### A target maximum zone-centre phonon frequency without LO shift among crystals that contain indium

Which of 12 crystals that contain indium has a maximum zone-centre phonon frequency without LO shift of 193.29 cm⁻¹, within 20.00 cm⁻¹? Calculations with PBEsol in the unnamed plane-wave code, one candidate at a time, can find out.

For every candidate, the mean nearest-neighbour distance is known from previous calculations:

```
candidate      structure  mean nearest-neighbour distance (Å)
InAu4Sn2Sb        I4/mmm                               2.8020
AlInCO              P3m1                               1.9991
In2Cu2SnSb         P-4m2                               2.7496
AlIn2Sb3            P3m1                               2.7394
In4Cu3            I4/mmm                               2.7411
AlInAu2O4           R-3m                               2.0419
Al2InSb2As            Cm                               2.5666
Y3ScGa4In4N12       P3m1                               2.2266
In2SbAs             P3m1                               2.6869
InPd6Sn            Fm-3m                               2.8081
AlGaIn2N4            R3m                               1.9718
In4SbP3              R3m                               2.5743
```

Among crystals that contain indium, a larger mean nearest-neighbour distance has mostly gone together with a lower maximum zone-centre phonon frequency without LO shift in earlier results, and that pattern guides the search.

A calculation for In4SbP3 opens the search and yields 314.49 cm⁻¹. Too high, then. Next is In2Cu2SnSb, whose mean nearest-neighbour distance of 2.7496 Å is larger, and it yields 161.87 cm⁻¹. The last two points suggest, along a straight line, a mean nearest-neighbour distance near 2.7135 Å. Among those left, AlIn2Sb3 is closest at 2.7394 Å, and its result is 305.94 cm⁻¹. Above the target, then. Next in line is In4Cu3, chosen for its larger mean nearest-neighbour distance of 2.7411 Å, and it gives 201.16 cm⁻¹. At 201.16 cm⁻¹, In4Cu3 is close enough to 193.29 cm⁻¹. It took four runs.